The objective was a band gap of 4.267 eV (tolerance 0.009 eV) for Li4TiCO6 (C2), adjusted through the biaxial strain in the (001) plane. Runs were done in VASP 6.6.1 with LDA. All calculations used structures previously relaxed at the r2SCAN level. The available runs covered -3, -2, -1 and 0 %, and nothing in between or beyond.

At 0 %, the initial run yielded 4.086 eV. Since the first run was already at the limit of the range and gave too low a value, the remaining settings all lay in one direction. -2 % was selected next. Result: 4.218 eV. By linear estimate from the two latest runs, the target lay near -2.7 %. The next run used -3 % and gave 4.263 eV. This was within the tolerance, and the search ended after three runs.